Locating a target volume per atom for MgScAg2 (Heusler) by scanning the biaxial strain in the (110) plane

We determine the biaxial strain in the (110) plane at which the volume per atom of MgScAg2 (Heusler) reaches 18.123 Å³ within 0.040 Å³, using PBEsol calculations in GPAW. Runs are available at -3.6, -2.4, -1.2 and 0 % and at no intermediate values.

The first run, at -2.4 %, gives 17.831 Å³.

At this stage the result is too low. It is known that stretching a crystal usually gives it more volume. The search therefore moves to -1.2 %, which yields 18.115 Å³. Since this matches the target of 18.123 Å³ within the tolerance, no further runs are needed.